# Search over pressure for a target lattice parameter a of Al3GaTe4 (I422)

The aim was to find the pressure at which the lattice parameter a of Al3GaTe4 (I422) reached 7.611 Å, within 0.020 Å. Each run was an LDA calculation in CP2K. The calculations could be set up only at the following settings: 0, 1.5, 3 and 6 GPa.

The first calculation was done at 0 GPa and gave 8.038 Å. The value so far was too high. Since pressure usually shortens the lattice parameters, the next run used 3 GPa, which gave 7.787 Å. From the last two runs, a linear estimate placed the target near 5.1 GPa. The closest setting that could be used was 6 GPa, where the value was 7.608 Å. That value was close enough to 7.611 Å, and the search stopped there, having taken three runs.